This section searches 10 crystals that contain magnesium for a bulk modulus of 66.1 GPa, within 4.0 GPa. Calculations are done individually with SevenNet 0.13.0, using SevenNet-l3i5. Values of mean nearest-neighbour distance for each candidate, from earlier calculations, are listed below.

| candidate | structure | mean nearest-neighbour distance (Å) |
|---|---|---|
| Mg4Zr2SiGeN8 | P1 | 1.94 |
| Ca2MgCd2HgO6 | Cm | 2.20 |
| Mg2Zn2SiGeO8 | Imm2 | 1.84 |
| RbKMg2F6 | Fm-3m | 2.22 |
| MgZn4Te2Se3 | R3m | 2.55 |
| Mg3NiSi2O8 | Pmc2_1 | 1.77 |
| Mg4Sb2O | I4/mmm | 2.39 |
| Mg2ZnGeO4 | P4mm | 2.10 |
| Sr3MgNb2O9 | P-3m1 | 2.16 |
| MgBi2O6 | P4_2/mnm | 2.11 |

Earlier results show that bulk moduli of crystals that contain magnesium mostly fall as their mean nearest-neighbour distances rise. The choice of candidates follows this.

For MgBi2O6, the first candidate, the calculated bulk modulus is 112.8 GPa. Since the value is above the target, Mg4Sb2O is chosen next for its larger mean nearest-neighbour distance of 2.39 Å. It yields 65.8 GPa. The crystal therefore matches the target, and no further candidates are needed.